This search looks for a formation energy of −0.6171 eV/atom, within 0.1000 eV/atom, among 8 crystals that contain niobium, calculating one candidate at a time with PBEsol in GPAW.

The table lists the known mean atomic mass of each candidate.

```
candidate           mean atomic mass (u)
Ca3Nb2SnO9 (P-3m1)                    38
Hf2NbVO8 (C222)                       52
NbSiBi (P4/nmm)                      110
NbW3 (Cmmm)                          161
LaY2NbO7 (Cmcm)                       47
NbReB (Fmmm)                          97
Nb4FeS8 (F-43m)                       53
Zr2HfNbN4 (Cmmm)                      64
```

The choice draws on earlier results for crystals that contain niobium: there, a higher mean atomic mass usually comes with a higher formation energy.

1. For NbSiBi, the first candidate, the formation energy comes out as −0.2957 eV/atom.
2. Above the target. Next is NbReB, whose mean atomic mass is lower at 97 u, giving −0.4262 eV/atom.
3. A straight line through the last two results puts the target at a mean atomic mass of about 78 u. Of the remaining candidates, Zr2HfNbN4 comes nearest, at 64 u, and gives −1.7585 eV/atom.

The search ends without a match. The results so far and the rule that guided the search indicate that the wanted crystal should have a mean atomic mass between 64 u and 97 u, but no untried candidate falls in that range. The closest result was that of NbReB, at −0.4262 eV/atom.